We want the pressure that brings the lattice parameter c of Na3In (I4/mmm) to 9.4450 Å, allowing 0.0400 Å either way. Calculations with PBEsol in Quantum ESPRESSO settle this. The settings we can compute are limited to 0, 2, 4 and 6 GPa.

Our first run is at 0 GPa and gives 9.8173 Å. The value so far is too high. Since pressure usually shortens the lattice parameters, the next setting to try is 4 GPa, which gave 9.2545 Å. The linear estimate from the last two runs is about 2.6 GPa. The nearest setting we can use is 2 GPa, and it gives 9.4692 Å. This is close enough to the target of 9.4450 Å, and the search ends after three runs.